For Ta2C (CdI2 type), the biaxial strain in the (0001) plane was sought at which the volume per atom equalled 13.44 Å³ to within 0.01 Å³. The volume per atom was calculated with PBEsol using GPAW 26.7.0. Runs were possible only at the following settings: -1.5, -1, -0.5 and 0 %.

The first run, at −0.5 %, gave 13.54 Å³. The current value was too high, and because stretching a crystal usually gives it more volume, the search turned to the side this implied. At −1 % the result was 13.45 Å³. As this was within the tolerance, the search stopped at that point.